Among crystals that contain niobium: finding a crystal with a given formation energy

Among 10 crystals that contain niobium, we looked for one with a formation energy of -2.630 eV/atom, within 0.090 eV/atom. The formation energy was calculated with PBEsol in Quantum ESPRESSO, candidate by candidate. The mean nearest-neighbour distance of every candidate was already known from earlier calculations. Here they are.

```
candidate  structure  mean nearest-neighbour distance (Å)
Ti3NbO8         P2/m                                 1.96
NbWSi4      I4_1/amd                                 2.64
TaNb2P3        P-6m2                                 2.52
Nb3Mo3CN5       P4mm                                 2.15
NbAlO4        P2_1/c                                 1.92
NaNbS3          Amm2                                 2.42
NbW             Cmmm                                 2.77
TiNbC2         Fd-3m                                 2.18
TiNb2C3        P-3m1                                 2.19
Ta2NbN3         Pmm2                                 2.07
```

We relied on a trend seen in crystals that contain niobium. Where the mean nearest-neighbour distance was larger, the formation energy was mostly higher too. The next candidate was picked on that basis.

The first candidate was TaNb2P3. Its formation energy came out as -1.074 eV/atom. Too high. The next candidate needed a smaller mean nearest-neighbour distance. Ta2NbN3 had 2.07 Å and gave -1.370 eV/atom. That was too high. So a crystal with a smaller mean nearest-neighbour distance came next: NbAlO4, with 1.92 Å. It gave -2.685 eV/atom. The crystal matched the target. We stopped here.